To find the biaxial strain in the (001) plane that gives TiRu3O8 (Immm) a density of 6.39 g/cm³ (within 0.01 g/cm³), I ran tblite with GFN1-xTB at several settings. Keep in mind that the settings are limited to -0.8, 0, +0.8 and +1.6 %.

First I tried 0 %. The result was 6.47 g/cm³. So far the value is too high. Since stretching a crystal usually lowers its density, the next setting should be +1.6 %. It gives 6.31 g/cm³.

Drawing a straight line through the last two points gives about +0.80 %. The closest I could run was +0.8 %, which gave 6.39 g/cm³. This lies within the tolerance of the target. The search took three runs.